Using HSEsol in the unnamed plane-wave code, I went through 12 crystals that contain potassium one at a time to find one with a band gap of 7.56 eV, allowing 0.30 eV. The crystal structures had been relaxed with PBEsol before these calculations.

The mean atomic mass of each candidate was already known and is listed below.

| candidate | mean atomic mass (u) |
|---|---|
| KLaSn2O6 (P4/mmm) | 51.14 |
| KBiF4 (Cmmm) | 54.01 |
| K4ZnP2 (R-3m) | 40.53 |
| K2OsBr6 (Fm-3m) | 83.09 |
| KLaHf2O6 (Amm2) | 63.10 |
| KAgO (I4/mmm) | 54.32 |
| KInTe2 (I4/mcm) | 102.28 |
| K2ZnHgAs2 (P-6m2) | 82.33 |
| KCd4P3 (R-3m) | 72.71 |
| K4PbP2 (R-3m) | 60.79 |
| KCuO (I4/mmm) | 39.55 |
| RbK5F6 (C2/m) | 32.91 |

Earlier results for crystals that contain potassium showed that those with a higher mean atomic mass mostly had a smaller band gap, so I used that to guide the choice.

1. The first candidate was KCd4P3, and its band gap came out as 0.53 eV.
2. That was too low, so I took a crystal with a lower mean atomic mass next: RbK5F6, with a mean atomic mass of 32.91 u. It gave 8.06 eV.
3. A linear estimate from the previous two results put the target at a mean atomic mass near 35.55 u. Next was KCuO, whose mean atomic mass of 39.55 u was the closest left, and it came out at 2.87 eV.

After three runs, I stopped the search with nothing found. The target was 7.56 eV. The results and the search rule put the wanted mean atomic mass between 32.91 u and 39.55 u, and no candidate left untried had a mean atomic mass there. The nearest we got was RbK5F6, with 8.06 eV.